Calculations with VASP, using PBE+D3(BJ), are performed candidate by candidate in order to find which of 8 crystals of space group Pm has a Young's modulus of 53.7 GPa, within 1.0 GPa. Previous calculations provide the volume per atom for all of the candidates. These values are given below.

```
candidate   volume per atom (Å³)
ZrHfP2Cl2                  22.77
Al4Te2SeS                  26.72
In4Te2SeS                  31.94
W3MoTe2S6                  19.28
TiPtSe2S2                  19.42
Sb4TeSe3S2                 26.35
Ga4Te2SeS                  26.46
GaIn3TeSe3                 29.40
```

In earlier results for crystals of space group Pm, the volumes per atom and Young's moduli have mostly moved in opposite directions, a larger volume per atom usually meaning a lower Young's modulus. The selection follows this pattern.

First in line is Al4Te2SeS, with a calculated Young's modulus of 40.0 GPa. This is too low, so a crystal with a smaller volume per atom is taken next: ZrHfP2Cl2, whose volume per atom is 22.77 Å³. It gives 53.1 GPa. The target of 53.7 GPa is matched to within the tolerance, and the search among the crystals stops here.